The surface energy of ScAlN2 (P3m1) should come to 1.43 J/m² (tolerance 0.01 J/m²). The thickness of a film with (11-20) faces is varied, and each setting is calculated with PBE in Quantum ESPRESSO. Runs can be done only at 5, 6.7, 8.4 and 10 Å.

Beginning with 10 Å, the value comes out at 1.37 J/m². First run used the outermost setting, and the value was too low. That leaves settings on one side only. Next: 6.7 Å, which gives 1.43 J/m². Close enough to 1.43 J/m². Stopped after two runs.